### Searching among crystals of three elements for a crystal with a given reflectance at 589 nm

I want to find, among 12 crystals of three elements, one with a reflectance at 589 nm of 27.10 % within 0.80 %. Each candidate is calculated separately with TASK in VASP 6.6.1. All structures were first relaxed with HSE06, and I used them as they were. Here is the band gap of each candidate as known from earlier calculations.

```json
[
  {"candidate": "Mg5ZnO6", "structure": "P-6m2", "band gap (eV)": 4.45},
  {"candidate": "BeGeP2", "structure": "I-42d", "band gap (eV)": 1.36},
  {"candidate": "MgSiO3", "structure": "Cmcm", "band gap (eV)": 7.60},
  {"candidate": "Mg5CdO6", "structure": "P-6m2", "band gap (eV)": 3.25},
  {"candidate": "MgGeP2", "structure": "I-42d", "band gap (eV)": 2.21},
  {"candidate": "Al2TeS2", "structure": "I4_1md", "band gap (eV)": 3.82},
  {"candidate": "LaAlO3", "structure": "cubic perovskite", "band gap (eV)": 4.86},
  {"candidate": "CuBSe2", "structure": "I-42d", "band gap (eV)": 2.11},
  {"candidate": "MgSiO3", "structure": "R-3", "band gap (eV)": 8.87},
  {"candidate": "YAlO3", "structure": "cubic perovskite", "band gap (eV)": 4.23},
  {"candidate": "Mg3BN3", "structure": "P4/mmm", "band gap (eV)": 1.55},
  {"candidate": "PbTiO3", "structure": "P4mm", "band gap (eV)": 2.85}
]
```

Earlier results for crystals of three elements show that those with a larger band gap mostly have a lower reflectance at 589 nm. I use this to choose the next candidate.

For YAlO3, my first candidate, I obtain 10.14 %. The result is below the target. Next I try BeGeP2, whose band gap is smaller (1.36 eV), and obtain 27.26 %. With this I have found the crystal for the target of 27.10 % after two runs.